At which strain along [010] under uniaxial stress does the minimum direct gap of GeSnTeS (Cm) reach 0.39 eV, within 0.01 eV? Calculations with PBE in Quantum ESPRESSO answer this. Only the values -3, -2, -1 and 0 % can be sampled in the calculations.

We start at 0 %. The result is 0.46 eV.

Run one used the outermost setting, and the value came out too high. The remaining settings are all on one side. The search moved to -2 %. This run gave 0.39 eV. The result is within the tolerance, so the search stops. In total we made two runs.